The isotopically pure lattice thermal conductivity at 300 K of Zn3SeS2 (P3m1) as a function of biaxial strain in the (0001) plane

We searched for the biaxial strain in the (0001) plane that brought the isotopically pure lattice thermal conductivity at 300 K of Zn3SeS2 (P3m1) to 14.5 W/(m K), to within 0.3 W/(m K), using PBEsol calculations in VASP 6.6.1. Only a fixed set of settings was available for the simulations: -1.5, 0, +1.5 and +3 %.

Starting at 0 %, the calculation returned 18.6 W/(m K).

The value was above the target, but one run gave no direction, so the next was made at +1.5 %, giving 16.7 W/(m K).

Drawing a straight line through the two latest results suggested about +3.2 %. The nearest setting, +3 %, gave 14.5 W/(m K).

This result fell within the tolerance, so no further runs were needed. In all, the search took three runs.

All of these runs are collected in the following table, in the order they were carried out.

```
strain (%)  lattice thermal conductivity at 300 K, single isotopes (W/(m K))
0                                                                       18.6
1.5                                                                     16.7
3                                                                       14.5
```